This entry seeks the share of Te replaced by Se at which Bi3SbTe4S2 (Cm) has a lattice parameter b of 4.20 Å. A deviation of 0.01 Å is accepted. The runs use r2SCAN+rVV10 in VASP. Only the settings 0, 25, 50, 75 and 100 % are available for runs.

A first calculation at 0 % yields 4.25 Å.

The opening run used the extreme setting at one end. Its value lay above the target. The remaining candidates all lie on one side of it. Of these, 25 % comes next. It yields 4.21 Å. This lies within the tolerance, and the search ends.